### Screening crystals of two elements by density

This part records a search among 13 crystals of two elements for a density of 5.7 g/cm³, within 0.3 g/cm³. Each candidate was calculated on its own with MS2 in VASP 6.6.1.

For all candidates the mean atomic mass was known beforehand, as listed here.

```
candidate,structure,mean atomic mass (u)
AgRu,CsCl type,104.5
AuPb4,Fd-3m,205.2
Nb2O5,I4/mmm,38.0
VN,zinc blende,32.5
TaO,rock salt,98.5
V3Ge,Pm-3n,56.4
CdAs2,I4_122,87.4
Sn3N4,P6_3/m,58.9
VMn,CsCl type,52.9
Si3Sb4,Fd-3m,81.6
PbF2,fluorite,81.7
In2Pt,antifluorite,141.6
TiH2,fluorite,16.6
```

In my earlier results for crystals of two elements, those with a higher mean atomic mass mostly also have a higher density. I used this to guide the choice, but only within crystals of two elements.

I calculated Si3Sb4 first. The result was 5.3 g/cm³. To bring the value up, I turned to a crystal with a higher mean atomic mass. That was CdAs2, at 87.4 u, which gave 5.8 g/cm³. With this result within the tolerance, the search is over after two runs, and this is the crystal I was after.